Finding the thickness of a film with (10-10) faces that gives MgO (P6_3/mmc) the wanted mean nearest-neighbour distance

We look for the thickness of a film with (10-10) faces that gives MgO (P6_3/mmc) a mean nearest-neighbour distance of 2.0037 Å, within 0.0007 Å, using PET-OMAD-S calculations in UPET 0.3.1. The settings that can be run are 9.1, 12.1, 15.1 and 18.1 Å, and nothing in between.

The first run, at 9.1 Å, gives 1.9898 Å. Since the starting setting was an extreme one and its result came out too low, the search can only move in one direction. Trying 15.1 Å gives 2.0011 Å. The last step went the right way but not far enough, so the next run is at 18.1 Å. It gives 2.0035 Å. That is close enough to 2.0037 Å to lie within the tolerance, so the search stops after three runs.